This search looks for a crystal among 10 crystals that contain bismuth whose formation energy comes to −1.59 eV/atom, to within 0.07 eV/atom. Each is calculated in turn with PBEsol in GPAW.

Earlier calculations supply mean nearest-neighbour distance for all candidates, listed below.

| candidate | structure | mean nearest-neighbour distance (Å) |
|---|---|---|
| K2CuBiCl6 | Fm-3m | 2.6998 |
| Sr2TaBiO6 | P2_1/c | 2.1370 |
| ScPb2BiO6 | P4/mmm | 2.1922 |
| YCu3Bi2O6 | C2/m | 1.9472 |
| Zr4GeBi7 | Pm | 2.9882 |
| CdBiS2Cl | Pnma | 2.5996 |
| Cd2Ge2Bi2AsP | P1 | 2.5099 |
| PbBiSbTe4 | I-4m2 | 3.0763 |
| K2NbBiO6 | Fm-3m | 2.1658 |
| CaSn2BiAs | P3m1 | 2.9667 |

Earlier results for crystals that contain bismuth show that a larger mean nearest-neighbour distance mostly comes with a higher formation energy. This guides the choice of candidate.

Run 1, CdBiS2Cl: −0.69 eV/atom.

This is too high, so a crystal with a smaller mean nearest-neighbour distance comes next: K2NbBiO6, whose mean nearest-neighbour distance is 2.1658 Å. It gives −1.90 eV/atom.

Straight-line estimate for mean nearest-neighbour distance: 2.2769 Å. Of the remaining crystals, ScPb2BiO6 (2.1922 Å) comes closest. Result −1.60 eV/atom.

This crystal is the one the search was looking for.